# Locating the biaxial strain in the (110) plane at which BaF2 (fluorite) attains a given maximum zone-centre phonon frequency without LO shift

To establish the biaxial strain in the (110) plane that gives BaF2 (fluorite) a maximum zone-centre phonon frequency without LO shift of 251.0 cm⁻¹ (tolerance 1.0 cm⁻¹), a series of PBE calculations was performed with SIESTA. Runs are available at -3, -2, -1 and 0 % and at no other settings.

The first calculation, at 0 %, gave 247.7 cm⁻¹. The result at the limiting setting was too low, which left a single direction open for the search. The value obtained with −1 % was 251.2 cm⁻¹. With this value inside the tolerance, the search was concluded.